# Finding the biaxial strain in the (0001) plane that gives NaCrSe2 (R-3m) the wanted mean nearest-neighbour distance

Using MACE-MPA-0 in MACE, we look for the biaxial strain in the (0001) plane at which NaCrSe2 (R-3m) reaches a mean nearest-neighbour distance of 2.718 Å, allowing 0.002 Å either way. The available settings are 0, +1, +2 and +3 %, and no others can be run.

Our first run is at +1 %, with a result of 2.694 Å. So far the result is too low. The physics helps here: stretching a crystal usually moves its atoms apart. Following that, we go to +2 %, which gives 2.705 Å.

A linear estimate based on the last two runs lands at about +3.2 %. The run at the nearest setting, +3 %, gives 2.717 Å. This is close enough to the target of 2.718 Å, which ends the search after three runs.